## A wanted onset of strong absorption among crystals that contain lead: work so far

I have 11 crystals that contain lead to choose from, and I want one with an onset of strong absorption of 1.21 eV within 0.08 eV. I compute the onset of strong absorption for one candidate at a time, with PBEsol in VASP. Earlier calculations already provide the band gap of each candidate. I list these values here.

| candidate | structure | band gap (eV) |
|---|---|---|
| Ba3PbO4 | Amm2 | 1.8 |
| PbSe | rock salt | 0.2 |
| SiPb6O8 | F-43m | 2.1 |
| MgPbP2 | I-42d | 0.4 |
| MgPb2SeS2 | I4/mmm | 0.9 |
| Ti2SnPbO6 | I4mm | 1.1 |
| PbTiO3 | cubic perovskite | 1.6 |
| Ta2PbBi2O9 | I4/mmm | 1.9 |
| HfPbO3 | cubic perovskite | 2.4 |
| TaAlPb2O6 | P4/mmm | 1.4 |
| PbZrO3 | cubic perovskite | 2.3 |

I used a trend from earlier results for crystals that contain lead. Those with a larger band gap mostly also have a higher onset of strong absorption.

First I calculated HfPbO3, and the onset of strong absorption is 3.18 eV. Since the result is too high, I moved to PbSe, whose band gap is smaller at 0.2 eV. The result is 1.24 eV. This crystal meets the target of 1.21 eV, and I stopped the search here.